Which of 11 crystals of space group P2 has a density of 5.3 g/cm³, within 0.1 g/cm³? We calculate the density one candidate at a time with MACE-MPA-0 in MACE. The mean atomic mass of each candidate is already known:

| candidate | mean atomic mass (u) |
|---|---|
| NiCu3Ir4 | 127.3 |
| ZrTiGe2O8 | 34.4 |
| MgHfTa2O8 | 57.7 |
| ZrHfMoSi6 | 59.4 |
| MgTiTa2O8 | 46.8 |
| SiGeSnPbO8 | 46.2 |
| MgZrTa2O8 | 50.5 |
| HfTi3Si6Ge2 | 53.0 |
| ZrVMoSi6 | 45.2 |
| ZrTiSi2Ge2 | 56.8 |
| HfTiMo2O8 | 45.5 |

We use a trend from earlier results for crystals of space group P2: where the mean atomic mass is higher, the density is mostly higher.

For MgHfTa2O8, the first candidate, the density is 8.0 g/cm³. Since the result is too high, the next candidate has a lower mean atomic mass: ZrTiGe2O8, at 34.4 u, giving 4.7 g/cm³. The linear estimate is a mean atomic mass of about 38.6 u. The closest remaining candidate is ZrVMoSi6, at 45.2 u, which gives 5.3 g/cm³. That matches 5.3 g/cm³. The search ends after three runs.